### Setting the biaxial strain in its plane to obtain a target mean nearest-neighbour distance for AlGa2In3Se6 (single layer)

Using the unnamed code and PBEsol, we look for the biaxial strain in its plane at which the calculated mean nearest-neighbour distance of AlGa2In3Se6 (single layer) equals 2.555 Å, allowing a deviation of 0.002 Å. Keep in mind that runs are available only at 0, +1.2, +2.4 and +4.8 %, so the answer has to be one of these values.

At +2.4 %, where we start, the calculation gives 2.565 Å. Since the value is too high and stretching a crystal usually moves its atoms apart, there is no need to test settings on the other side. The next run, at +1.2 %, produces 2.554 Å. This result is within the tolerance, which completes the search.